The question here is at which thickness of a film with (010) faces the surface energy of Ga (Cmce) reaches 0.93 J/m², within 0.02 J/m². I answered it with PBEsol calculations in VASP 6.6.1. We were limited to runs at 3.8, 7.6, 11.5 and 15.3 Å.

A first run is made at 3.8 Å. It gives 0.72 J/m².
The first result, taken at the outermost setting, was under the target. The search can only move one way from there, so 11.5 Å followed, giving 1.03 J/m².
The target lies between the results at 3.8 Å and 11.5 Å. So the next run is at 7.6 Å, between them. It gives 0.94 J/m².
The result matches 0.93 J/m² within the tolerance. So the search stops after three runs.